A crystal with an effective electron mass of 0.8 mₑ, within 0.1 mₑ, was sought among 15 crystals of three elements. The effective electron mass was calculated for one candidate after another with PBE in the unnamed code. The band gap of each candidate is known from earlier calculations and is listed below.

```
candidate  structure  band gap (eV)
Al2CS            R3m          0.920
AlPO4         P3_121          5.605
ZnAl2Se4         I-4          2.150
AlGa4As5       I-4m2          0.451
CaGa4O7         C2/c          2.535
YTlO3            R32          1.060
ZrHfO4            Pc          3.810
Zn3Sn2O5        Imm2          0.986
Cs2BaSi4        Ima2          1.175
GeSnC2        P6_3mc          1.206
Sc2AlN3           R3          1.815
YScO3            R32          4.348
Cu2SiO3       Cmc2_1          1.305
TaNbO5        P2_1/m          2.279
Zr3Ge3N8          R3          1.166
```

Among crystals of three elements, earlier results indicate that the effective electron mass is mostly larger where the band gap is larger. This served as a guide in the search.

First, YScO3 was calculated, with a result of 2.2 mₑ.

Too high a result was obtained, and the next candidate, Al2CS, was picked for its smaller band gap of 0.920 eV. Its result is 0.3 mₑ.

By a linear estimate through the last two results, the target lies at a band gap of about 1.822 eV. Among the remaining candidates, Sc2AlN3 is closest, at 1.815 eV, and gave 0.8 mₑ.

The tolerance is met, so this is the crystal that was being looked for.